A target Young's modulus among crystals of the NiAs type

The question is which of 14 crystals of the NiAs type has a Young's modulus of 490.73 GPa. A tolerance of 6.00 GPa is allowed. Each candidate is calculated one at a time with r2SCAN in VASP.

From earlier calculations we have the following mean nearest-neighbour distances.

| candidate | mean nearest-neighbour distance (Å) |
|---|---|
| AlN | 2.03 |
| YSb | 3.14 |
| PtPb | 2.81 |
| PtSb | 2.77 |
| PdSi | 2.50 |
| MgTe | 2.97 |
| PdTe | 2.81 |
| AuPb | 2.91 |
| ZrSe | 2.75 |
| NbSe | 2.64 |
| BeSe | 2.46 |
| SnTe | 3.21 |
| TiAs | 2.60 |
| PbS | 3.00 |

Among crystals of the NiAs type, a larger mean nearest-neighbour distance mostly goes with a lower Young's modulus. Earlier results show this. We use it to pick the next candidate.

1. First candidate: BeSe, with a Young's modulus of 55.42 GPa.
2. The result lies below the target. So we move to a smaller mean nearest-neighbour distance. AlN, with 2.03 Å, gives 489.46 GPa.

This crystal meets the target of 490.73 GPa. The search stops here.